### Strain along [0001] under uniaxial stress and the reflectance at 589 nm of Bi2TeSe2 (R-3m)

The runs below seek the strain along [0001] under uniaxial stress at which Bi2TeSe2 (R-3m) has a reflectance at 589 nm of 52.98 %, within 0.07 %. All of them were carried out with HSE06+D3 in VASP. Because runs are possible only at 0, +1.2, +2.4 and +3.6 %, any setting outside this list lies beyond what the data set can address.

The initial run is made at 0 % and gives 53.43 %. The search began at one end of the settings, where the result turned out too high. Only one direction was left open after that, and the following run, at +1.2 %, gave 52.97 %. The result falls within the tolerance around the target 52.98 %, which ended the search after two runs.